The aim is the share of Se replaced by S at which GaCuSe2 (I-42d) has a formation energy of -0.652 eV/atom, to within 0.008 eV/atom. Calculations use r2SCAN in the unnamed code. Only the settings 0, 25, 50, 75 and 100 % are available for calculation, and no values in between can be run.

The search begins at 75 %, with a result of -0.688 eV/atom. That is too low, and one run does not show which way to go, so a second run follows at 25 %. It gives -0.610 eV/atom. A linear estimate puts the target at roughly 52 %, so the next run is at 50 %, the closest setting. It gives -0.649 eV/atom. That result is within the tolerance, and the search stops after three runs.